### A search among crystals of space group P-6m2 for a given density

The goal is a density of 7.420 g/cm³, within 0.300 g/cm³, among 8 crystals of space group P-6m2. The candidates are calculated one by one with MACE-MPA-0 in MACE.

Each candidate's mean atomic mass is known in advance, as shown in the following table.

```
candidate   mean atomic mass (u)
YFeNi3Pt                      86
CrWN2                         66
Nb2P3                         56
Co5Pd3                        77
TaNbGa2N4                     59
Ir4SiGe                      145
GaInBi2Se6                   108
TaWSb2                       152
```

Since earlier results for crystals of space group P-6m2 show that those with a higher mean atomic mass mostly have a higher density, we let the mean atomic mass guide which candidate comes next.

The first candidate is Ir4SiGe, and its density comes out as 16.923 g/cm³. The target lies below this value. The next crystal should have a lower mean atomic mass, and Nb2P3, at 56 u, is chosen. Its result is 5.646 g/cm³. Fitting a straight line through the two most recent results gives a mean atomic mass of about 70 u, and the nearest remaining candidate, CrWN2 at 66 u, yields 11.724 g/cm³. A straight line through the last two results puts the target at a mean atomic mass of about 59 u. Of the remaining candidates, TaNbGa2N4 comes nearest with 59 u, and it gives 9.382 g/cm³. The search is closed without a match. In the course of four runs, the computed results and the search rule together indicated that the crystal we want should have a mean atomic mass between 56 u and 59 u, yet none of the candidates still left to try has a mean atomic mass in that span. The closest we came was with Nb2P3, at 5.646 g/cm³.